ZrGeO4 (Cmmm): choosing the pressure to reach a given lattice parameter b

This section determines the pressure at which ZrGeO4 (Cmmm) has a lattice parameter b of 6.6803 Å, to within 0.0030 Å, using PBEsol calculations in Quantum ESPRESSO 7.5. I could run the calculations only at the following settings: 0, 1.5, 3, 4.5 and 6 GPa.

My first calculation was made at 1.5 GPa and gave 6.6608 Å.

It is known that pressure usually shortens the lattice parameters. Because the current value was too low, this pointed to 0 GPa as the next setting, and the run there gave 6.6792 Å.

With this value inside the tolerance, I ended the search, having made two runs.